Calculations with PBEsol, performed in VASP, were used to establish at which biaxial strain in the (100) plane the mean nearest-neighbour distance of Co3Pt2Si10 (I4/mmm) came to 2.326 Å within a tolerance of 0.001 Å. Only the settings -1.5, -1, -0.5 and 0 % were accessible to the calculations.

Starting at −1 %, the calculation gave a value of 2.315 Å. The current value was too low, and because stretching a crystal usually moves its atoms apart, the search turned to the side this implied. At −0.5 % the result was 2.320 Å. Drawing a straight line through the two most recent results gave an estimate of about +0.10 %. At 0 %, the nearest setting available, the value was 2.326 Å. This met the target of 2.326 Å within the tolerance, and no further runs were made.